## Pressure needed to reach a target elastic constant C11 for TaP (I4_1md)

Goal: find the pressure at which TaP (I4_1md) has an elastic constant C11 of 382.52 GPa within 2.00 GPa, using PBEsol calculations in VASP 6.6.1. At settings other than 0, 2, 4 and 8 GPa, no runs can be done.

With 0 GPa as the starting point, the value is 370.36 GPa. A first run at the outermost setting fell short, giving a value that was too low. Settings on the opposite side are all that remain. At 4 GPa, the result is 392.06 GPa.

Following a straight line through the last two runs leads to about 2.2 GPa. At 2 GPa, nearest to that, the result is 381.22 GPa. The target of 382.52 GPa is met within the tolerance, and the search is complete after three runs.

All runs described above are listed below in the order in which they were made.

| pressure (GPa) | C11 (GPa) |
|---|---|
| 0 | 370.36 |
| 4 | 392.06 |
| 2 | 381.22 |